The search is for a crystal among 9 crystals with the rock-salt structure whose lattice parameter a is 4.181 Å within 0.080 Å. Calculations with r2SCAN in the unnamed plane-wave code are done for one candidate at a time. The known values of mean atomic mass for all candidates are given in the following table.

| candidate | mean atomic mass (u) |
|---|---|
| NdSe | 111.61 |
| ScAs | 59.94 |
| ZrO | 53.61 |
| NiSi | 43.39 |
| CaTe | 83.84 |
| BaS | 84.70 |
| YAs | 81.91 |
| VC | 31.48 |
| NbN | 53.46 |

Since earlier results for crystals with the rock-salt structure show that a larger lattice parameter a is mostly found together with a higher mean atomic mass, the candidates were chosen accordingly.

Starting with NbN, a value of 4.411 Å is found. This is too high, so a crystal with a lower mean atomic mass is taken next: NiSi, with a mean atomic mass of 43.39 u. It gives 4.705 Å. With NiSi, the value moved away from the target, which the rule of thumb did not predict. Mean atomic mass therefore does not account for everything, and more candidates are tried. To bring the result down, VC was tried, having a lower mean atomic mass of 31.48 u. It gives 4.144 Å. The result lies within tolerance, so this is the crystal being searched for.